Which of 11 crystals that contain aluminium has a maximum atomic spin moment of 1.60 μB, within 0.10 μB? The maximum atomic spin moment is calculated for one candidate at a time with r2SCAN in VASP. The crystal structures used here were relaxed beforehand with PBEsol.

Earlier calculations give the density of states near the Fermi level for each candidate. They are listed below.

| candidate | structure | DOS within 0.2 eV of the Fermi level (states/eV per atom) |
|---|---|---|
| Al2Co5 | R-3m | 0.719 |
| Al5Cu2IrRu | Pmm2 | 0.479 |
| EuAl2Si2 | P-3m1 | 0.863 |
| AlCoPtRu2 | I4mm | 0.994 |
| Al3CoRh4 | P3m1 | 0.545 |
| Al3CoPt4 | P3m1 | 0.403 |
| AlFe3Ni3Sb | Amm2 | 0.741 |
| TiAl2BiO6 | P4/mmm | 0.135 |
| AlFePdRh | Pmmm | 0.594 |
| TiNbAl3Co | Amm2 | 0.548 |
| MnAlPt2 | Heusler | 0.415 |

Earlier results on crystals that contain aluminium give a trend. Where the density of states near the Fermi level is higher, the maximum atomic spin moment is mostly larger. The choice of candidate follows it. The first calculation, for Al2Co5, gives 2.02 μB. The result is above the target, so a crystal with a lower density of states near the Fermi level comes next. This is AlFePdRh, with 0.594 states/eV per atom. Its result is 3.20 μB. AlFePdRh moved the result the wrong way despite its density of states near the Fermi level. The density of states near the Fermi level does not decide everything. The search continues. With the result too high, MnAlPt2 is taken next, as its density of states near the Fermi level of 0.415 states/eV per atom is lower. It gives 4.02 μB. The result for MnAlPt2 moved away from the target, against the rule of thumb. So the density of states near the Fermi level is not all that counts. The search goes on. To bring the result down, the search picks a crystal with a lower density of states near the Fermi level: TiAl2BiO6 (0.135 states/eV per atom). It gives 1.07 μB. The value is too low. So the next pick is Al3CoPt4, whose density of states near the Fermi level is higher, at 0.403 states/eV per atom. It gives 1.61 μB. Its value meets the target of 1.60 μB. This is the crystal that was looked for.